Finding the biaxial strain in the (001) plane that gives Bi2SeO2 (I4/mmm) a chosen density

For Bi2SeO2 (I4/mmm), the question is which biaxial strain in the (001) plane gives a density of 9.640 g/cm³ within 0.010 g/cm³. It is answered with PBEsol calculations, run in VASP. The choice is limited to 0, +0.75, +1.5 and +2.25 %, since these are the only settings at which runs can be made.

At +1.5 %, the first run yields 9.458 g/cm³. It is known that stretching a crystal usually lowers its density. As the value obtained so far is too low, the search moves to +0.75 %, and the result there is 9.546 g/cm³.

The last two results, joined by a straight line, reach the target at about -0.05 %. A run at 0 %, the nearest setting, gives 9.635 g/cm³. This is within the tolerance of the target, so the search ends after three runs.